**Crystals with the spinel structure: search for a prescribed band gap**

Calculations with HSE06@PBE in GPAW 26.7.0 are carried out on 16 crystals with the spinel structure, one at a time, to find one with a band gap of 3.18 eV, within 0.20 eV. Prior to these calculations, all structures were relaxed with r2SCAN. The mean atomic mass is already known for each candidate and is listed in the following table.

| candidate | mean atomic mass (u) |
|---|---|
| Ga2CdO4 | 45.1 |
| CdRh2O4 | 54.6 |
| Mg2SiO4 | 20.1 |
| CdAl2O4 | 32.9 |
| ZnRh2O4 | 47.9 |
| Na2WO4 | 42.0 |
| Lu2CdS4 | 84.4 |
| Na2MoO4 | 29.4 |
| CaY2Se4 | 76.3 |
| ZnAl2O4 | 26.2 |
| ZnIn2S4 | 60.5 |
| In2CdO4 | 58.0 |
| In2CdS4 | 67.2 |
| Y2CdS4 | 59.8 |
| Ga2CdS4 | 54.3 |
| MgRh2O4 | 42.0 |

In earlier results for crystals with the spinel structure, those with a higher mean atomic mass have mostly shown a smaller band gap. The search makes use of this relation when selecting candidates.

Starting with Na2MoO4, the result obtained is 6.34 eV. The target has been exceeded, which calls for a higher mean atomic mass. The next candidate is ZnIn2S4, with 60.5 u, and the result is 2.22 eV. On a linear estimate from the last two results, the target corresponds to a mean atomic mass of about 53.3 u. The candidate nearest to this is Ga2CdS4, at 54.3 u, and the calculation gives 2.34 eV. As the result is too low, a candidate with a lower mean atomic mass is taken next. For Ga2CdO4 (45.1 u), the calculation gives 3.24 eV. The value agrees with the target of 3.18 eV within the tolerance, so this crystal is the one being looked for.